The question: which of 11 crystals that contain vanadium has a density of 4.317 g/cm³, within 0.300 g/cm³? The density is calculated with PW91 in SIESTA, one candidate at a time. The mean atomic mass is available for all candidates:

```
candidate  structure  mean atomic mass (u)
VInAg2O5        P4mm                 51.28
VW3            Fm-3m                150.62
V3AlO6            R3                 27.58
VN         NiAs type                 32.47
TiVSi4          F222                 35.19
Ti4VCN4          R3m                 31.04
TaVO5         Pmc2_1                 44.56
HfV2WN2         P4mm                 82.04
ScV2BrN2       P-6m2                 42.46
V3Si           Pm-3n                 45.23
V2W2CN3         Pmm2                 65.45
```

Earlier results on crystals that contain vanadium help here. Where the mean atomic mass is higher, the density is mostly higher. The next candidate is chosen on this basis.

Starting with V3AlO6, we obtain 2.337 g/cm³. Too low. The next choice is V3Si, whose mean atomic mass is higher, at 45.23 u. Its result is 5.720 g/cm³. Linear estimate from the last two results: mean atomic mass about 37.91 u. Closest remaining candidate TiVSi4 (35.19 u) gives 4.304 g/cm³. This is the crystal we were looking for. Its result matches the target, 4.317 g/cm³.